The biaxial strain in the (001) plane giving a density of 3.125 g/cm³ ± 0.009 g/cm³ for SrCl2 (fluorite) is sought. Runs are made with r2SCAN+D3(BJ)-ATM in the unnamed code. Runs are possible only at the following settings: -2, -1, 0, +1 and +2 %.

Starting at -1 %, a value of 3.166 g/cm³ is found. Result so far: too high. It is known that stretching a crystal usually lowers its density. Accordingly, +1 % was run next and gave 3.075 g/cm³. The linear estimate is about -0.1 %. Nearest setting: 0 %. Result: 3.120 g/cm³. This is within the tolerance, and the search ends.